Among 12 crystals that contain potassium, I looked for a mean nearest-neighbour distance of 3.33 Å to within 0.06 Å, calculating one candidate at a time with PBE+D3(BJ) in GPAW 26.7.0. The mean atomic mass is already known for all candidates, as listed here:

```
candidate,structure,mean atomic mass (u)
K2ZnH2Br2,P4/mmm,43.63
K2Pb3C3O9F2,P6_3/mmc,48.31
KZn2,cubic Laves,56.62
KClO4,F-43m,23.09
KPb2,cubic Laves,151.17
KP2,cubic Laves,33.68
KF,rock salt,29.05
K2SrH2Br2,P4/mmm,46.81
K2CdH2Br2,P4/mmm,50.35
K2CaH2Cl2,P4/mmm,27.31
K2Na3CuSb2,R3m,56.78
K5CuSb2,R-3m,62.82
```

For crystals that contain potassium, earlier results show a clear tendency: a higher mean atomic mass mostly comes with a larger mean nearest-neighbour distance. I let this guide the choice. I started with K2CaH2Cl2, which gives 2.61 Å. Since the value is too low, I chose K2Na3CuSb2, with a mean atomic mass of 56.78 u, which is higher. The result is 2.96 Å. Falling short of the target, I turned to a crystal with a higher mean atomic mass, K5CuSb2 at 62.82 u. It gives 3.13 Å. The result is below the target, so I picked KPb2, whose mean atomic mass is higher at 151.17 u. It gives 3.52 Å. The window I ended up with runs from 62.82 u to 151.17 u. That is where the mean atomic mass of the crystal I wanted ought to fall, given the rule I followed and the numbers from four runs. But none of the candidates I had yet to try has a mean atomic mass inside it. The closest was KPb2, at 3.52 Å.